# The shear strain between [0001] and [1-100] at which NbFe2 (P6_3/mmc) attains a prescribed mean nearest-neighbour distance

Calculations with PBE, carried out in the unnamed plane-wave code, are used to find the shear strain between [0001] and [1-100] at which NbFe2 (P6_3/mmc) has a mean nearest-neighbour distance of 2.5155 Å, to within 0.0006 Å. At settings other than 0, +0.75, +1.5 and +2.25 %, no runs could be done.

Starting at 0 %, one obtains 2.5283 Å. The first run was made at one end of the available range of settings, and its value was too high. Only settings on one side therefore remain, and the next run, at +1.5 %, gives 2.5202 Å.

A straight line through the last two runs reaches the target at about +2.37 %. The nearest available setting is +2.25 %, which gives 2.5159 Å. This result is close enough to the target of 2.5155 Å, so the search stops here, after three runs in total.

The runs are summarized below in the order in which they were performed.

```
strain (%)	mean nearest-neighbour distance (Å)
0	2.5283
1.5	2.5202
2.25	2.5159
```